## Which strain along [0001] under uniaxial stress gives YFe3 (R-3m) the wanted volume per atom

I search for the strain along [0001] under uniaxial stress at which the volume per atom of YFe3 (R-3m) comes to 15.749 Å³, accepting a deviation of 0.009 Å³. Each run is an r2SCAN calculation in the unnamed code. Only the following settings can be computed: -0.75, 0, +0.75 and +1.5 %.

A first run at 0 % yields 15.804 Å³. The result is too high. I know that stretching a crystal usually gives it more volume, so the next setting is −0.75 %. It gives 15.744 Å³. With this I have met the target of 15.749 Å³ after two runs.